Using VASP with PBEsol, we search for the share of Cl replaced by I at which the Young's modulus of KCl (rock salt) comes to 25 GPa within 1 GPa. We can run calculations at 0, 25, 50, 75 and 100 %, and at no other settings.

The first run, at 75 %, gives 17 GPa. That falls short of the target, but with one point we cannot say which way to move. A run at 25 % gives 21 GPa.

Going the right way, but not yet far enough, we take the next run at 0 % and obtain 25 GPa. This meets the tolerance, and the search ends here, having taken three runs in total.

The following table brings together each of the runs described above, kept in their original order.

| share replaced (%) | Young's modulus (GPa) |
|---|---|
| 75 | 17 |
| 25 | 21 |
| 0 | 25 |